### Adjustment of strain along [001] under uniaxial stress to obtain a given transverse strain in Hg5TeSe4 (I-4m2)

Calculations with PBEsol in the unnamed code are used to identify the strain along [001] under uniaxial stress that brings the transverse strain of Hg5TeSe4 (I-4m2) to -0.383 %, within 0.080 %. The set of permitted settings comprises -2, -1, +1 and +2 % and nothing beyond these.

The starting point is +2 %, which gives -0.822 %. The result so far is too low. The relation that a crystal that is stretched in one direction usually shrinks across it determines the side on which the search continues, and the calculation at +1 % yields -0.412 %. The target is thereby reached within the tolerance, and the search closes after two runs.